I looked for a crystal with a gap between filled and empty levels of 0.33 eV, within 0.04 eV, among 13 nitrogen-doped crystals that contain oxygen, working through them one at a time with PBEsol in the unnamed code. For each candidate, the change in volume per atom is known from earlier calculations. Here they are:

| candidate | crystal structure | defect | change in volume (%) |
|---|---|---|---|
| Al2Ga2GeO8 | C2/m | N-doped, cell of 26 atoms | 0.91 |
| Si2CO6 | C2 | N-doped, cell of 54 atoms | 1.26 |
| MgZn6CdO8 | Cm | N-doped, cell of 32 atoms | 0.02 |
| Li2MnO3 | C2/m | N-doped, cell of 36 atoms | 0.36 |
| MgZnO2 | R-3m | N-doped, −1.5% biaxial strain in the (0001) plane, cell of 52 atoms | 0.24 |
| TaAlO4 | C2/m | N-doped, cell of 36 atoms | 0.55 |
| Ba2LaTaO6 | R-3 | N-doped, cell of 30 atoms | 0.53 |
| Ca2GeO4 | P2_1/c | N-doped, cell of 28 atoms | 0.82 |
| ThHfSi2O8 | I-4m2 | N-doped, cell of 36 atoms | 0.42 |
| MgO | rock salt | N-doped, cell of 32 atoms | 0.97 |
| MgSb2O6 | P4_2/mnm | N-doped, cell of 36 atoms | 0.73 |
| RbCOF3 | P2_1/c | N-doped, cell of 24 atoms | 1.42 |
| Ba2TiSnO6 | Amm2 | N-doped, cell of 30 atoms | 0.40 |

Earlier results for nitrogen-doped crystals that contain oxygen show that those with a larger change in volume per atom mostly have a larger gap between filled and empty levels, and I used this to guide the choice.

The first candidate was N-doped Si2CO6, with a gap between filled and empty levels of 0.94 eV.

Being too high, the result pointed to a crystal with a smaller change in volume per atom. That was N-doped TaAlO4, at 0.55 %, with a result of 0.83 eV.

This was too high, which called for a smaller change in volume per atom. I chose N-doped MgZn6CdO8 at 0.02 %, and the result was 0.00 eV.

A linear estimate from the last two results gives a change in volume per atom of roughly 0.23 %, so I took N-doped MgZnO2, the nearest of those left at 0.24 %, and got 0.00 eV.

Being too low, the result pointed to a crystal with a larger change in volume per atom. That was N-doped Ba2LaTaO6, at 0.53 %, with a result of 0.33 eV.

That matches 0.33 eV, so this crystal is the one the search was after.